**Searching crystals of space group R3m for one with a wanted volume per atom**

To find, among 9 crystals of space group R3m, the one with a volume per atom of 14.32 Å³, within 0.90 Å³, I calculated the candidates one by one using r2SCAN in the unnamed code.

For every candidate the mean atomic mass was already available, as the table below shows.

```
candidate    mean atomic mass (u)
In5As3P2                     86.1
AlIn3Sb3As                  101.5
Al2GaInBP5                   40.4
Sr2ZnPt                     108.9
MgZn2Cd2Te5                 101.8
HfNb2VC4                     57.9
GeSn3Te4                    117.4
ZrTa2Nb2N5                   70.9
ZrTaSiN                      78.6
```

In earlier results for crystals of space group R3m, the ones with a higher mean atomic mass mostly have a larger volume per atom too, so I picked candidates with that in mind.

My first choice was ZrTa2Nb2N5, and its volume per atom turned out to be 10.93 Å³. That is too low, so next I took a crystal with a higher mean atomic mass: ZrTaSiN, whose mean atomic mass is 78.6 u. It gave 14.67 Å³. That makes this crystal the one being looked for, and the search stops here.